## Number of layers required for a target minimum direct gap in BN (Fmm2)

The question was at which number of layers the minimum direct gap of BN (Fmm2) reached 5.39 eV, within 0.04 eV. It was answered with r2SCAN calculations in VASP 6.6.1. Before these calculations, all structures had been relaxed with rev-vdW-DF2. Runs were available for 1, 2, 3 and 4 layers, and only for these.

At 3 layers, the starting point, the result was 4.82 eV. Too low so far. The direction could not be told from one run, so a run at 4 layers was added, which gave 4.70 eV. The step had moved away from the target. The next run was therefore at 2 layers, on the other side, and gave 5.03 eV. Since the last step had not gone far enough, the search continued to 1 layer. The result was 5.40 eV. Since this met the target within the tolerance, the search was complete after four runs.